**Finding a wanted work function among films that contain gallium**

Which of 9 films that contain gallium has a work function of 4.044 eV, within 0.030 eV? To answer this, the work function is computed with PBE, using GPAW 26.7.0, for one candidate at a time.

Values of the mean nearest-neighbour distance for the candidates are known from earlier calculations and are collected below.

```
candidate        crystal structure                     film  mean nearest-neighbour distance (Å)
ZnGa4PtSi4(010)                  –  12 Å, Si at the surface                                2.467
TaGa3(100)                  I4/mmm                    5.8 Å                                2.729
GaAu(001)                        –  13 Å, Ga at the surface                                2.651
Ga2SiSn(100)                     –  11 Å, Si at the surface                                2.722
GaSe(11-20)              NiAs type                    5.8 Å                                2.711
BaZn2Ga2(100)               P4/nmm                    4.5 Å                                2.735
LiYGa4(11-20)                P-6m2                    4.4 Å                                2.730
CaGa2(11-20)                P6/mmm                    6.5 Å                                2.790
YGa2(11-20)                 P6/mmm                    8.5 Å                                2.729
```

For films that contain gallium, earlier results show a general trend: where the mean nearest-neighbour distance is larger, the work function is mostly smaller. This trend guides the choice. The calculation for ZnGa4PtSi4(010), the first candidate, gives 4.507 eV. The result lies above the target, so the search turns to GaSe(11-20), whose mean nearest-neighbour distance of 2.711 Å is larger. Its calculated value is 5.027 eV. The calculation for GaSe(11-20) does not follow the expected trend and takes the result further from the target. This indicates that more than the mean nearest-neighbour distance is involved, and the search carries on. Because the last result is too high, the search moves to a crystal with a larger mean nearest-neighbour distance, namely CaGa2(11-20) (2.790 Å). The result is 3.873 eV. Because the last result is too low, the search moves to a crystal with a smaller mean nearest-neighbour distance, namely LiYGa4(11-20) (2.730 Å). The result is 4.026 eV. This is close enough to the target of 4.044 eV, and the search among the crystals ends here.